The goal is the share of Se replaced by S that brings the formation energy of AlAgSe2 (I-42d) to −0.5854 eV/atom, within 0.0090 eV/atom. We calculate with PET-OMAD-S in UPET 0.3.1. A run is possible at 0, 25, 50, 75 and 100 %, and at no setting in between or beyond.

The first run, at 0 %, gives −0.5682 eV/atom. A value that is too high at the outermost setting leaves only one direction open. The search therefore tries 25 % next and obtains −0.6142 eV/atom. Between 0 % and 25 % the result passes the target of −0.5854 eV/atom, but both values stay outside the tolerance and no further setting is available. The best result is −0.5682 eV/atom, at 0 %. A straight line through the two results reaches the target at about 9 %.